### Finding the strain along [100] under uniaxial stress that gives Ba2HfGeO6 (P4/mmm) a chosen transverse strain

Calculations with PET-OMat-S in UPET 0.3.1 are used to find the strain along [100] under uniaxial stress at which Ba2HfGeO6 (P4/mmm) has a transverse strain of 0.226 %. A deviation of up to 0.050 % is accepted. The available settings are -2, -1, +1 and +2 %, and no others can be run.

A first run at +1 % gives -0.235 %. The current result is too low, and a crystal that is stretched in one direction usually shrinks across it. The search therefore continues with -2 %, which gives 0.490 %.

A linear estimate from the last two runs points to about -0.9 %. The closest setting on offer is -1 %. It gives 0.240 %. This is within the tolerance. The search is complete.